## Biaxial strain in the (11-20) plane as a handle on the in-plane stress of Mg2ZnO3 (P-3m1)

For Mg2ZnO3 (P-3m1), the task is to tune the biaxial strain in the (11-20) plane until the in-plane stress is -3.6 GPa to within 0.4 GPa. The calculations were done with PET-MAD-S 1.6 in UPET. Runs are limited to -1, -0.5, +0.5 and +1 %, and no other settings are available.

I started at -0.5 % and got -1.8 GPa. The value so far is too high. Since more stretching needs more tensile stress, the next setting to try is -1 %, which gave -3.6 GPa. This one is inside the tolerance, which ends the search.